# TaAgN2 (R-3m): biaxial strain in the (0001) plane required for a target density

At what biaxial strain in the (0001) plane does the density of TaAgN2 (R-3m) come to 9.331 g/cm³, within 0.020 g/cm³? This is settled by calculations with PBE in VASP. Runs could be performed at -1, 0, +1 and +2 % and at no other settings.

At -1 %, the first run yields 9.773 g/cm³. The result is too high, and because stretching a crystal usually lowers its density, the search moves to 0 %, where the value is 9.623 g/cm³.

A linear estimate from the last two runs puts the target near +1.9 %. The closest setting available is +2 %, which gives 9.339 g/cm³. The search thus ends after three runs, the target of 9.331 g/cm³ being met within the tolerance.